## The transverse strain of CdS (zinc blende) as a function of strain along [001] under uniaxial stress

At which strain along [001] under uniaxial stress does the transverse strain of CdS (zinc blende) come to 0.873 %, within 0.090 %? I answered this with PBEsol calculations in VASP. The settings are limited to -2, -1, +1 and +2 %, so any run has to use one of them.

The search began at -1 %, with a result of 0.429 %.
The value so far is too low. Since a crystal that is stretched in one direction usually shrinks across it, I moved to -2 %, which gave 0.856 %.
Since this lies within the tolerance, no further runs were needed. The search took two runs in total.